## Selection of crystals that contain tellurium by band gap

HSE06 calculations in VASP are used to find, among 16 crystals that contain tellurium, one with a band gap of 1.56 eV. A result within 0.08 eV counts as a match. Candidates are calculated one by one. Before these calculations, each structure had been relaxed with PBEsol. Known values of mean atomic mass for the candidates:

| candidate | structure | mean atomic mass (u) |
|---|---|---|
| Ge2SnTe3 | P3m1 | 107.80 |
| MgZnCd2Te4 | P-42m | 103.11 |
| Cd4Te3Se | Pm | 113.93 |
| Gd2TeO2 | I4/mmm | 94.82 |
| ZrWTe8 | P422 | 129.59 |
| KNaHgTe2 | P-4m2 | 103.58 |
| MgCd3Te4 | Cc | 108.99 |
| TaNbCu6Te8 | P-42m | 104.75 |
| GeSb2Te4 | I-4m2 | 118.08 |
| Pt4Te2Se3S3 | Pm | 114.05 |
| Sc2Sb2Te5Se | Cm | 105.04 |
| GeSnBi2Te5 | Cm | 138.59 |
| Cd4Te2SeS | Cm | 101.98 |
| MgZn2CdTe4 | Pm | 97.23 |
| MnCdTe2 | P3m1 | 105.64 |
| PdTe | NiAs type | 117.01 |

Within crystals that contain tellurium, the band gap is mostly smaller where the mean atomic mass is higher. Earlier results show this trend. It guides which candidate comes next. The first run is for Sc2Sb2Te5Se. Its band gap is 0.21 eV. The result is below the target. The next candidate should have a lower mean atomic mass. Gd2TeO2, at 94.82 u, gives 1.80 eV. By a straight line through the last two results, the target lies at a mean atomic mass of about 96.36 u. Among those not yet calculated, MgZn2CdTe4 is closest, with 97.23 u. Its result is 1.99 eV. MgZn2CdTe4 did not behave as the rule of thumb expects. Its result went further from the target. So the mean atomic mass alone does not decide. Since the result exceeds the target, MgZnCd2Te4 is chosen next for its higher mean atomic mass of 103.11 u. Its value is 2.08 eV. The run for MgZnCd2Te4 went the wrong way. The mean atomic mass evidently does not settle the outcome by itself. A higher mean atomic mass is sought next because the value is too high, and TaNbCu6Te8, with a mean atomic mass of 104.75 u, gives 1.59 eV. The search ends with this crystal, after five runs. Its result is within the tolerance.